One by one, 12 crystals of four elements are calculated with PBE in FLEUR MaX-R8.1, with the goal of finding a band gap of 2.50 eV within 0.20 eV. All calculations start from crystal structures that were first relaxed with LDA. The known mean atomic mass of each candidate is shown below.

```
candidate           mean atomic mass (u)
YAl4GaN6 (P3m1)                       29
ScAlMgO4 (Imma)                       23
BaCaZr2O6 (Pm)                        46
WMoSi2Ge2 (C2/m)                      80
TiNbW2Si4 (Pmm2)                      78
Cs2TlBiF6 (Fm-3m)                     79
ScAlInN3 (P3m1)                       38
La2GaAg4Pb (R-3m)                    123
Ba2ZrHfO6 (Fm-3m)                     64
YSc2InO6 (R3)                         39
MnFe2Ni8Pt (Pmmm)                     69
Ti4TaAl9Mo2 (Pmmm)                    50
```

Earlier results give a useful pointer here: among crystals of four elements, those with a higher mean atomic mass tend, in most cases, to have a smaller band gap.

Starting with TiNbW2Si4, we obtain a band gap of 0.00 eV. This is too low, so a crystal with a lower mean atomic mass is chosen next: ScAlInN3, with a mean atomic mass of 38 u. It gives 1.71 eV. As the value is too low, the next candidate should have a lower mean atomic mass. For ScAlMgO4, with 23 u, the calculation gives 4.34 eV. Drawing a straight line through the two most recent results, the target corresponds to a mean atomic mass of roughly 33 u. Of the candidates left, YAl4GaN6 (29 u) is nearest, and its result is 2.61 eV. The search thus ends with this crystal, which matches the target of 2.50 eV within the tolerance. In total it took four runs.